Looking among crystals that contain platinum for a given density of states near the Fermi level

Aim: find which of 13 crystals that contain platinum reaches a density of states near the Fermi level of 0.732 states/eV per atom, give or take 0.030 states/eV per atom. Method revPBE, program VASP, one crystal at a time. The geometries come from an earlier relaxation with PBEsol. I already have the mean atomic mass for each of them:

```
candidate          mean atomic mass (u)
NiPtMo2Si4 (Pm)                      70
PtRh (P4/mmm)                       149
Zr2NiPtSi4 (Pm)                      69
Pt2Se3S (Cm)                        110
CoPtSiGe (P2_1)                      89
PdPtSi2 (Pmn2_1)                     89
LiCdPt6 (P4/mmm)                    161
PtTe2 (CdI2 type)                   150
PdPtTe2 (R3m)                       139
Ta2NiPtSi4 (Pm)                      91
LiZnPt6 (P4/mmm)                    155
FeCo2Pt (P2/m)                       92
Fe2PdPt (Pmmm)                      103
```

Among crystals that contain platinum, a higher mean atomic mass has mostly gone with a higher density of states near the Fermi level in earlier results, so I let the mean atomic mass guide my choice. I begin with PdPtTe2 and get 0.491 states/eV per atom. Too low. I switch to a higher mean atomic mass, choosing LiCdPt6 at 161 u: 0.716 states/eV per atom. This crystal meets the target of 0.732 states/eV per atom, and the search is over.